This study searches 12 crystals that contain magnesium for a band gap of 3.15 eV within 0.10 eV. Each candidate is evaluated in turn with LDA as implemented in GPAW. The calculations employ structures relaxed in advance with r2SCAN. The table below lists the previously known mean atomic mass of each candidate.

```
candidate    structure  mean atomic mass (u)
MgS          NiAs type                    28
MgZrTiO5          Amm2                    30
MgMn6Ge3Sn3      P-6m2                    71
MgGeO3            Cmcm                    29
MgCo6Si6        P6/mmm                    42
Ca3MgC4N8         R-3m                    19
MgSiP2           I-42d                    29
Li2MgC2O6          R-3                    14
Ca2Mg4Bi3P        P3m1                    84
MgZn2O3          P-3m1                    34
Mg2ZnGeS4         P4mm                    39
Mg2Co3Ni3C2       P4mm                    43
```

In the case of crystals that contain magnesium, earlier work shows that a higher mean atomic mass is largely associated with a smaller band gap, and the search is steered accordingly. The first candidate, MgZn2O3, gives a band gap of 1.90 eV. The result is below the target, so Ca3MgC4N8, with a lower mean atomic mass of 19 u, is calculated next and gives 3.32 eV. As this exceeds the target, a crystal with a higher mean atomic mass is chosen next: MgS, with 28 u, which gives 3.21 eV. The target is reproduced within the tolerance, and this crystal is accordingly selected.